# Pressure as a route to a target density in SrCoO3 (cubic perovskite)

The question is at which pressure the density of SrCoO3 (cubic perovskite) reaches 6.01 g/cm³, within 0.01 g/cm³. Calculations with PBEsol in the unnamed code answer it. Calculations are available only at -2, -1, 0, 0.3, 0.7, 3 and 10 GPa, so the answer must be chosen from these settings.

In the first run, at 0 GPa, the value obtained is 6.03 g/cm³. It is known that pressure raises the density. The present value is too high, so the search moves to −1 GPa and obtains 6.00 g/cm³. The target of 6.01 g/cm³ is thereby reached within the tolerance, after two runs in total. Interpolating between the calculated settings, 6.01 g/cm³ itself corresponds to roughly −0.667 GPa.